Adjusting the strain along [010] under uniaxial stress to obtain the required mean nearest-neighbour distance in Ti2NbWO8 (Imm2)

The aim is to find the strain along [010] under uniaxial stress at which the mean nearest-neighbour distance of Ti2NbWO8 (Imm2) reaches 1.9649 Å, to within 0.0010 Å. This is answered with PET-MAD-S 1.6 calculations in UPET 0.3.1. It should be borne in mind that the workflow permits runs at -1, 0, +1 and +2 % alone.

The first run, at 0 %, gives 1.9623 Å. It is known that stretching a crystal usually moves its atoms apart. With the present value too low, the search therefore moves to +1 %, which returns 1.9693 Å. Between the adjacent settings 0 % and +1 % the result crosses 1.9649 Å, but neither result is within tolerance, so no available setting qualifies. The closest is 0 % (1.9623 Å). Interpolating linearly between them gives an estimate of about +0.4 %.